### Al3GaO6 (Cm): setting the volume per atom by biaxial strain in the (010) plane

For Al3GaO6 (Cm), the question is which biaxial strain in the (010) plane gives a volume per atom of 9.163 Å³, to within 0.040 Å³. It is answered with r2SCAN calculations in the unnamed plane-wave code. The choice of setting is confined to -4.5, -3, -1.5 and 0 %.

The search starts at -4.5 %, which gives 9.085 Å³.

Current value: too low. As stretching a crystal usually gives it more volume, the search turns to -1.5 %, which returns 9.477 Å³.

With the target bracketed by -4.5 % and -1.5 %, the next run is at -3 %, which gives 9.275 Å³.

Neither -4.5 % nor -3 %, adjacent among the available settings, lands within the tolerance of the target value, though 9.163 Å³ lies between their results. Closest: -4.5 %, giving 9.085 Å³. Interpolating linearly gives roughly -3.9 %.